Among 9 crystals that contain magnesium, I look for one with a band gap of 1.414 eV, allowing 0.200 eV either way. Each candidate is calculated separately with SCAN in VASP 6.6.1. All structures come from an earlier relaxation with r2SCAN. I do not need to calculate the mean atomic mass. It is known for all candidates and listed here.

\begin{tabular}{lrr}
\hline
candidate & structure & mean atomic mass (u) \\
\hline
LaLuMgO4 & Aem2 & 57.45 \\
MgGaIn2 & I-4m2 & 80.92 \\
MgZrO3 & R3c & 32.71 \\
MgZn2CdO4 & R3m & 41.43 \\
MgTaNbO6 & P-42\_1m & 43.79 \\
MgCO3 & R-3c & 16.86 \\
Mg2SiH2O5 & Imm2 & 15.87 \\
MgHfTiO5 & Amm2 & 41.33 \\
MgCdSn2P4 & I-4 & 62.25 \\
\hline
\end{tabular}

Among crystals that contain magnesium, a higher mean atomic mass mostly goes with a smaller band gap, as earlier results show. This tells me which candidate to try. First I calculate MgZrO3, which gives 5.291 eV. The result lies above the target. Next I take MgGaIn2, with a higher mean atomic mass of 80.92 u, and obtain 0.000 eV. A linear estimate based on the last two results points to a mean atomic mass of about 68.04 u. With 62.25 u, MgCdSn2P4 is the closest candidate left. It gives 1.188 eV. If I draw a straight line through the last two results, the target falls at a mean atomic mass of about 58.70 u. The closest remaining candidate is LaLuMgO4, at 57.45 u, and it yields 4.419 eV. The search ends without a match. The rule that guided it, together with the results so far, places the wanted mean atomic mass between 57.45 u and 62.25 u, and I have no untried candidate in that interval. Of the crystals I computed, MgCdSn2P4 came closest at 1.188 eV.